## Effect of biaxial strain in its plane on the minimum direct gap of HfSe2 (single layer)

This search finds the biaxial strain in its plane that brings the minimum direct gap of HfSe2 (single layer) to 2.37 eV, with a tolerance of 0.01 eV. All runs were done with HSE06@PBE in GPAW. Before these calculations, all structures had been relaxed with PBEsol. Keep in mind that the calculations are available at -0.8, 0, +0.8 and +1.6 % and at no other settings.

A first calculation at 0 % returns 2.40 eV.
Too high. One run is not enough to know which way to go, so the next run is at +0.8 %. It gives 2.43 eV.
A linear estimate from the last two runs puts the target near −0.80 %. We run at −0.8 %, the closest available setting, and get 2.36 eV.
This falls inside the tolerance, so no further runs are needed. In total the search took three runs.